The runs below seek the biaxial strain in the (100) plane at which Si3Ge4Sn3C2 (Pmm2) has a density of 5.148 g/cm³, within 0.010 g/cm³. All of them were carried out with r2SCAN in VASP. Runs can be carried out at -2, -1, 0, +1 and +2 % and at no other settings.

The initial run is made at 0 % and gives 5.212 g/cm³. The result up to here was too high. Given that stretching a crystal usually lowers its density, the appropriate next setting was +1 %, and it gave 5.145 g/cm³. The result falls within the tolerance around the target 5.148 g/cm³, which ended the search after two runs.